Search over biaxial strain in its plane for a target film height of HfSn2Se2S4 (single layer)

The question addressed is at which biaxial strain in its plane the film height of HfSn2Se2S4 (single layer) reaches 3.20 Å, within 0.01 Å. This is answered by PBE calculations in VASP. For this question, results can be obtained at -2.4, -1.2, 0, +1.2 and +2.4 % only.

A first run was made at +1.2 %, giving 3.16 Å. This value is too low, and from a single run the direction of the correction cannot be told, so a second run was made at -1.2 %. It gave 3.24 Å. According to a straight line through the last two points, the target lies at about 0.0 %. A run at the nearest setting, 0 %, yielded 3.20 Å. The tolerance is met, so the search is ended here.

All runs described above are listed below in the order in which they were carried out.

```
strain (%),height (Å)
1.2,3.16
-1.2,3.24
0,3.20
```